Which of 10 germanium-doped crystals had a substitution energy of 8.835 eV, within 0.200 eV? To find out, we calculated the substitution energy of one candidate at a time, using PBE+D3(BJ) in VASP 6.6.1.

We began by looking up the change in volume per atom of each candidate, which earlier calculations had already provided. These values are collected here.

| candidate | crystal structure | defect | change in volume (%) |
|---|---|---|---|
| Al4Te2SeS | P3m1 | Ge-doped, cell of 32 atoms | -0.2 |
| Al3NO3 | R-3m | Ge-doped, cell of 28 atoms | 7.6 |
| In4Se3S | P3m1 | Ge-doped, cell of 32 atoms | -0.3 |
| Al2SeS | R3m | Ge-doped, cell of 28 atoms | -1.3 |
| BiSbTe3 | R3m | Ge-doped, cell of 35 atoms | -0.7 |
| Al3InO6 | R3 | Ge-doped, cell of 40 atoms | 1.8 |
| Sn2SeS3 | P3m1 | Ge-doped, cell of 24 atoms | -1.7 |
| Al4TeSeS2 | P3m1 | Ge-doped, cell of 32 atoms | -1.2 |
| LiInI2Br2 | P2/m | Ge-doped, cell of 24 atoms | -1.6 |
| Sb4Te3Se3 | P-1 | Ge-doped, cell of 30 atoms | -2.1 |

We used a trend seen in earlier results for germanium-doped crystals: those with a larger change in volume per atom mostly had a higher substitution energy. This guided which candidate we picked.

The search started with Ge-doped Sn2SeS3. The calculation gave 0.731 eV.

The last value was too low, so we looked for a larger change in volume per atom. With 7.6 %, Ge-doped Al3NO3 fit, and it gave 8.867 eV.

Its result fell within the tolerance of the target, and we ended the search after two runs.